Calculations with PBE in VASP are used to determine the pressure at which InNi2 (P6_3/mmc) reaches a density of 9.35 g/cm³, allowing a deviation of 0.02 g/cm³. Calculations are available only at 0, 2, 4 and 6 GPa, so the answer can be given only in terms of these settings.

The first run, at 0 GPa, gives 9.08 g/cm³. The present value is too low. Given that pressure raises the density, the appropriate step is towards 2 GPa, and the run at that setting returned 9.21 g/cm³. From a straight line through the last two results, the target should be reached at about 4.2 GPa, and the run at the nearest available setting, 4 GPa, yields 9.34 g/cm³. This falls within the tolerance around the target of 9.35 g/cm³, so the search closes after three runs.